Searching crystals that contain gallium for a target minimum direct gap

The task is to find, among 10 crystals that contain gallium, a crystal whose minimum direct gap is 4.18 eV within 0.10 eV. Each candidate is calculated in turn with LDA, using GPAW. The crystal structures had been relaxed with PBEsol before these calculations.

The following table gives the known mean atomic mass for every candidate.

```
candidate     structure  mean atomic mass (u)
Ga4InN5             I-4                  46.4
AlGa2Sb3           Imm2                  88.6
Al2GaSb2As           Cm                  73.7
Al4Ga3InN8           Pm                  34.0
AlGaO3              R32                  28.9
Sr2TaGaO6          I4/m                  52.2
Al2GaInSbAs3       P2_1                  73.1
AlGaInN3             Cc                  42.3
Al2GaAs2P          P3m1                  50.8
GaInO3              R3m                  46.5
```

Among crystals that contain gallium, a higher mean atomic mass mostly goes with a smaller minimum direct gap, as earlier results show. The search uses this to pick candidates.

For the first candidate, Al2GaInSbAs3, the result is 0.52 eV. This is too low, so the next candidate has a lower mean atomic mass: AlGaO3, at 28.9 u. It gives 4.17 eV. The match is within the tolerance, so the search over crystals is complete.